Which of these 15 crystals of four elements comes to a longitudinal speed of sound of 4.966 km/s within 0.100 km/s? Candidates are taken one at a time, with MACE-MPA-0 calculations in MACE 0.3.16.

From earlier work, the mean nearest-neighbour distance of each candidate is as follows.

```
candidate	structure	mean nearest-neighbour distance (Å)
Ni2PtRuGe4	Pm	2.435
LuYSi2O7	C2/m	1.750
Ca3Li3CdPb	R-3m	3.367
MnPdPtRu	Pmmm	2.738
Sc3Ga2InN6	R3	2.030
HfTa2SiC2	P-3m1	2.298
BaSrGe2O6	Fm-3m	2.122
HfTi2CN2	P-3m1	2.172
AlInCd2O5	P6_3/mmc	2.067
SrLiIn3P4	P-43m	2.586
CaTiSeO2	P3m1	2.173
YTi2CoH6	Amm2	1.826
Ta4NbW3C4	Pm	2.151
Zr2Hf2SeS7	Cm	2.564
Sr3HfSnO7	I4mm	2.191
```

Previous results suggest that, for crystals of four elements, the longitudinal speed of sound is mostly lower where the mean nearest-neighbour distance is larger. Candidates are picked with this in mind.

1. We begin with LuYSi2O7. Its longitudinal speed of sound is calculated as 6.741 km/s.
2. Since that is too high, HfTa2SiC2 is run next for its larger mean nearest-neighbour distance (2.298 Å). It gives 4.955 km/s.

This is the crystal we were looking for, so the search stops here.